## Pressure and the minimum direct gap of K2TaNbO6 (P4/mmm)

For K2TaNbO6 (P4/mmm), we look for the pressure at which the minimum direct gap equals 3.860 eV within a tolerance of 0.006 eV. The answer is found by running HSE06@PBE calculations in GPAW 26.7.0 at several settings. The geometries come from an earlier relaxation with PBEsol and were kept as they were for the present calculations. Because runs are possible only at 0, 2, 4 and 8 GPa, any setting outside this list lies beyond what the data set can address.

A first calculation at 0 GPa returns 3.848 eV.

The search began at one end of the settings, where the result turned out too low. Only one direction was left open after that, and the following run, at 4 GPa, gave 3.904 eV.

The results at 0 GPa and 4 GPa bracket the target. The next calculation is therefore done at 2 GPa, in between, and yields 3.877 eV.

Between the neighbouring settings 0 GPa and 2 GPa the result passes the target of 3.860 eV, but neither of them lands within the tolerance, and no setting satisfies the search. The nearest result belongs to 0 GPa, with 3.848 eV. Interpolating linearly between the two gives an estimate of about 0.8 GPa.

For reference, the following table gives each of these runs in the sequence in which they were performed.

```
pressure (GPa),minimum direct gap (eV)
0,3.848
4,3.904
2,3.877
```